The aim is to find the strain along [010] under uniaxial stress at which the band gap of MgSn5O6 (Cm) reaches 1.201 eV, within 0.007 eV. This is determined by a series of PBE calculations in VASP. Within this study, a crystal can be evaluated at 0, +0.8, +1.6 and +2.4 % only.

A first calculation is made at 0 % and returns 1.180 eV. The first run lay at the limit of the available settings, and its value is too low. Of the settings left, +1.6 % is taken next. The result is 1.249 eV.

A linear estimate from the two latest runs gives approximately +0.49 %. The nearest available setting is +0.8 %, where the result is 1.216 eV. The adjacent settings 0 % and +0.8 % enclose the target of 1.201 eV between their results, and no further setting lies between them. Neither result is within the tolerance. The closest result is that of +0.8 %, 1.216 eV, and a straight line between the two reaches the target near +0.47 %.